## Mean nearest-neighbour distance of MgAgSb (half-Heusler) as a function of pressure

Calculations with PBEsol in VASP locate the pressure that brings the mean nearest-neighbour distance of MgAgSb (half-Heusler) to 2.76 Å, within 0.01 Å. Values exist only at 0, 1.5, 3 and 6 GPa, with no intermediate settings.

The first run, at 1.5 GPa, gives 2.78 Å.

The result is too high, and because pressure usually brings the atoms closer together, the correction points toward 6 GPa. The run there gives 2.73 Å.

A linear estimate places the target at about 3.3 GPa. The run at the nearest setting, 3 GPa, yields 2.76 Å.

This meets the target within the tolerance and concludes the search.